We sought the strain along [001] under uniaxial stress at which the band gap of Ba2TiSnO6 (Pmm2) reaches 1.989 eV, within 0.007 eV, using PBEsol calculations in VASP 6.6.1. The crystal structures had been relaxed beforehand with a different method, r2SCAN. The accessible settings are restricted to -1.6, -0.8, 0, +0.8 and +1.6 %.

At 0 %, the first calculation gave 2.019 eV.

Since one run alone gives no direction and the value was too high, a second run followed at -1.6 %. It yielded 2.095 eV.

A linear estimate from the last two runs places the target near +0.63 %. We used the nearest available setting, +0.8 %, and obtained 1.984 eV.

This lies within the tolerance of the target value. No further runs are needed.

The runs described in this section are listed below in the order of execution.

| strain (%) | band gap (eV) |
|---|---|
| 0 | 2.019 |
| -1.6 | 2.095 |
| 0.8 | 1.984 |